Which of 12 crystals that contain zinc has a minimum direct gap of 3.272 eV, within 0.100 eV? The minimum direct gap is calculated with PBE+D3(BJ) in VASP, one candidate at a time. The calculations start from structures that had been relaxed beforehand with PBEsol. The candidates are listed below together with their known mean atomic masses.

| candidate | structure | mean atomic mass (u) |
|---|---|---|
| MgZnO2 | P4/mmm | 30.4 |
| Zn3SeS2 | P3m1 | 56.5 |
| Zn5TeS4 | R3m | 58.3 |
| MgZnSi2O6 | R3 | 24.2 |
| ZnCdGeO4 | Imma | 44.9 |
| MgZn3TeS3 | P3m1 | 55.5 |
| ZnCdSnO4 | Imma | 51.5 |
| Mg2ZnCdO4 | Pmm2 | 36.3 |
| Mg2ZnO3 | P-3m1 | 27.0 |
| ZnCd2SeS2 | Imm2 | 72.2 |
| Zn5Se4S | R3m | 67.5 |
| CaZnCd2O4 | P3m1 | 49.3 |

Since earlier results for crystals that contain zinc show that those with a higher mean atomic mass mostly have a smaller minimum direct gap, the mean atomic mass of each candidate offered a guide to where its minimum direct gap would lie. The search starts with ZnCd2SeS2, which gives a minimum direct gap of 1.163 eV. With the value too low, a candidate with a lower mean atomic mass follows. CaZnCd2O4, whose mean atomic mass is 49.3 u, gives 0.661 eV. Contrary to the rule of thumb, CaZnCd2O4 lies further from the target, which shows that the mean atomic mass alone does not decide the result. The search goes on. With the value too low, a candidate with a lower mean atomic mass follows. MgZnSi2O6, whose mean atomic mass is 24.2 u, gives 4.797 eV. The last two results, joined by a straight line, point to a mean atomic mass of about 33.5 u. Running Mg2ZnCdO4 (36.3 u), the nearest remaining, gives 2.197 eV. According to a straight line through the last two results, a mean atomic mass of about 31.3 u should meet the target. The closest of the remaining crystals is MgZnO2, with 30.4 u, which gives 2.918 eV. A straight line through the last two results puts the target at a mean atomic mass of about 27.5 u. Of the candidates left, Mg2ZnO3 comes nearest (27.0 u), and it gives 3.212 eV. This is the crystal sought, since its result meets the target of 3.272 eV.